Out of 8 crystals of the WC type, the aim was to find one with a bulk modulus of 280 GPa, allowing 7 GPa. Candidates were calculated one after another with r2SCAN in GPAW 26.7.0. The table below lists the mean nearest-neighbour distance of each candidate, taken from earlier calculations.

| candidate | mean nearest-neighbour distance (Å) |
|---|---|
| WGe | 2.5688 |
| AlP | 2.5565 |
| NbC | 2.2708 |
| AuPt | 2.8120 |
| TaP | 2.5355 |
| WC | 2.1983 |
| ZrHf | 3.1568 |
| AlAg | 2.7891 |

For crystals of the WC type, earlier results indicated that a larger mean nearest-neighbour distance mostly went with a lower bulk modulus. We used this to choose among the candidates. A first run was made for TaP, giving 209 GPa. The last value fell short of the target, so NbC, with its smaller mean nearest-neighbour distance of 2.2708 Å, was calculated next, giving 277 GPa. The value was close enough to 280 GPa, and the search stopped with this crystal.